The strain along [001] under uniaxial stress is varied until the density of ZrTi5CrN7 (I4mm), calculated with MACE-MPA-0 in MACE, lies within 0.01 g/cm³ of 5.75 g/cm³. Calculations are available only at -3, -2, -1 and 0 %.

The search starts at 0 %, which gives 5.72 g/cm³.

-1 % comes next and gives 5.75 g/cm³. It was chosen because the value so far is too low and stretching a crystal usually lowers its density. That is close enough to 5.75 g/cm³. The search needed two runs in all.